Target: a minimum direct gap of 7.92 eV for Na2LiBr2Cl (P3m1), within 0.01 eV, reached by adjusting the biaxial strain in the (0001) plane. Method: GLLB-SC, in GPAW 26.7.0. The structures used here had been relaxed beforehand with a different method, PBE. The possible settings for a run are limited to -3, -2, -1 and 0 %, so the answer has to be found among these values.

Run 1 is made at 0 %. It gives 7.97 eV.

The value obtained at the extreme setting used first is too high. This leaves only the settings on one side to be examined, beginning with −1 %, for which the calculation gives 7.92 eV. With this the target of 7.92 eV is met within the tolerance, and the search is complete.